There are 11 films that contain aluminium to choose from. We want one with an electron affinity of 3.37 eV, give or take 0.03 eV. We calculate one candidate at a time with HSEsol in VASP. The structures used here come from an earlier relaxation with PBE.

The table below lists the band gap of each candidate. These values come from earlier calculations.

| candidate | crystal structure | film | band gap (eV) |
|---|---|---|---|
| AlGaSbAs(11-20) | P3m1 | 8.4 Å | 1.6 |
| AlIn2AsP2(11-20) | P3m1 | 8.3 Å | 2.0 |
| Al2InP2N(11-20) | P3m1 | 3.7 Å | 2.8 |
| Al2InP3(11-20) | P3m1 | 4.0 Å | 2.9 |
| Al5As3P2(11-20) | R3m | 8.0 Å | 1.9 |
| Al2O3(10-11) | R-3c | 7.9 Å | 5.3 |
| Al2InAs3(010) | Imm2 | 12.4 Å | 1.5 |
| AlIn2As2P(11-20) | P3m1 | 8.4 Å | 1.9 |
| AlGa2As3(100) | I-4m2 | 6.1 Å | 0.9 |
| Al5AsP4(11-20) | R3m | 7.9 Å | 2.0 |
| YAlO3(11-20) | R-3c | 10.6 Å | 5.5 |

I used a trend from earlier results for films that contain aluminium. In these, a larger band gap mostly comes with a smaller electron affinity.

The first candidate is YAlO3(11-20). Its electron affinity comes out as 2.15 eV. The result is below the target. The next candidate should have a smaller band gap. We choose Al2InP2N(11-20), at 2.8 eV. It gives 3.47 eV. From the last two results, a straight line suggests a band gap near 3.0 eV. We take Al2InP3(11-20), whose band gap is 2.9 eV. The result is 3.50 eV. Al2InP3(11-20) did not behave as expected. Its result is further from the target. This shows that band gap is not the only factor. We keep searching. Since the result is too high, we look for a larger band gap. Al2O3(10-11) has 5.3 eV. Its result is 3.37 eV. This result is within the tolerance, so the search is over. This is the crystal we wanted.